## Screening of crystals of space group P4/nmm for a specified minimum direct gap

To determine which of 11 crystals of space group P4/nmm has a minimum direct gap of 2.015 eV (tolerance 0.200 eV), successive optB88-vdW calculations were performed in CP2K, one candidate at a time.

The table below gives the volume per atom of every candidate as known from previous calculations.

| candidate | volume per atom (Å³) |
|---|---|
| BaClF | 23.9 |
| WO3 | 14.0 |
| BaGeCl4 | 27.3 |
| SrSnN2 | 17.4 |
| CaGeCl4 | 24.5 |
| BaIF | 29.7 |
| BiBrO | 22.0 |
| KCaBi | 40.8 |
| SrGeCl4 | 25.6 |
| CdSnO2 | 17.5 |
| BaBrF | 26.0 |

Earlier data for crystals of space group P4/nmm suggest that the volume per atom and the minimum direct gap vary together: where the volume per atom is larger, the minimum direct gap is mostly larger as well. The choice of candidates followed this pattern.

The initial candidate was BaGeCl4, whose minimum direct gap came out at 3.092 eV. Since the value was too high, BiBrO was calculated next, its volume per atom of 22.0 Å³ being smaller. The result was 2.268 eV. Joining the last two results by a straight line gives a volume per atom of approximately 20.4 Å³ for the target. The candidate nearest to this, CdSnO2 (17.5 Å³), returned 1.364 eV. The search was therefore concluded without a match. The results, taken together with the guiding rule, place the volume per atom of the sought crystal between 17.5 Å³ and 22.0 Å³, whereas no remaining candidate lies in that interval. Of the crystals examined, BiBrO came nearest, with 2.268 eV.